Among 15 crystals of three elements, one with a c-axis lattice thermal conductivity at 300 K of 6.7 W/(m K) is sought. The tolerance is 0.5 W/(m K). Candidates are calculated one after the other with PBEsol in VASP.

The transverse speed of sound of every candidate is known from earlier calculations. It is listed below.

| candidate | structure | transverse speed of sound (km/s) |
|---|---|---|
| MgGeN2 | I-42d | 4.242 |
| LiBeP | P4/nmm | 4.726 |
| LiBeAs | P4/nmm | 3.221 |
| Mg3Zn2O5 | R-3m | 4.316 |
| Mg3BN3 | P4/mmm | 4.293 |
| MgCd2Te3 | I-4m2 | 1.601 |
| AlPSe4 | I-4 | 1.847 |
| BPSe4 | I-4 | 2.134 |
| BaMg2Bi2 | P-3m1 | 1.932 |
| ScAlAs2 | P3m1 | 1.863 |
| NaSrP | P-62m | 3.110 |
| Ga2CdS4 | I-4 | 2.367 |
| Ga3In2Sb5 | I-4m2 | 2.119 |
| InTlS2 | R-3m | 1.929 |
| InBO3 | R-3c | 3.622 |

Among crystals of three elements, a higher transverse speed of sound mostly goes with a higher c-axis lattice thermal conductivity at 300 K. Earlier results show this. The choice of candidate follows from it.

A first calculation for InTlS2 gives 1.1 W/(m K).

Too low. The next pick is Ga2CdS4, whose transverse speed of sound is higher, at 2.367 km/s. The result is 8.0 W/(m K).

A straight line through the last two results puts the target at a transverse speed of sound of about 2.284 km/s. Of the remaining candidates, BPSe4 comes nearest, at 2.134 km/s. It gives 6.6 W/(m K).

This crystal is the one sought. The search ends.